Which of 13 crystals of space group Cmc2_1 has a longitudinal speed of sound of 3.994 km/s, within 0.100 km/s? Candidates are calculated one at a time with SevenNet-l3i5 in SevenNet 0.13.0. Earlier calculations give the volume per atom of each candidate:

| candidate | volume per atom (Å³) |
|---|---|
| Ag2SiSe3 | 25.443 |
| B2SbN3 | 9.901 |
| BaSrCuP2 | 27.288 |
| Si2P2O | 18.237 |
| MgTiSnO5 | 12.618 |
| La2Hf2O7 | 14.811 |
| Li4SnS3O | 17.732 |
| Ga2InSb3 | 31.869 |
| Ca2Nb2O7 | 13.567 |
| Li4TiS3O | 16.936 |
| In4CO4 | 19.139 |
| LaTaN2F2 | 15.053 |
| YTaO4 | 13.640 |

In earlier results on crystals of space group Cmc2_1, volumes per atom and longitudinal speeds of sound mostly move in opposite directions, a larger volume per atom going with a lower longitudinal speed of sound. The search relies on this. Ca2Nb2O7 comes first and gives 6.207 km/s. Since the value is too high, the next candidate is BaSrCuP2, whose volume per atom is larger (27.288 Å³). Result: 3.966 km/s. This is the crystal being looked for. The search ends after two runs.